## Effective hole mass across crystals that contain silicon

Which of 10 crystals that contain silicon gives an effective hole mass of 1.71 mₑ? We accept results within 0.05 mₑ. Calculations use LDA in VASP, one candidate at a time. The crystal structures were relaxed beforehand with r2SCAN. The minimum direct gap of every candidate is already known from earlier calculations. Here they are.

```
candidate,structure,minimum direct gap (eV)
HfSi2SnO8,Imm2,2.920
HfZn2SiO6,R3,3.440
TiSiC2,P3m1,1.000
Hf2SiGeO8,Imm2,2.386
Si3Sn3N8,R3,1.505
Si7PbC8,Pm,0.989
Hf3Si3N8,R3,2.641
Ca2SiGeO6,Fm-3m,2.120
TiSi3O8,P3m1,4.281
ZnSiN2,R3m,0.846
```

Earlier results for crystals that contain silicon show a trend. Those with a larger minimum direct gap mostly have a larger effective hole mass. We use this to guide the choice.

The search begins with HfZn2SiO6, which gives 2.89 mₑ. Since the value is too high, we look for a smaller minimum direct gap. Si3Sn3N8 has 1.505 eV. It gives 1.69 mₑ. This crystal meets the target of 1.71 mₑ within the tolerance. We stop here, after two runs.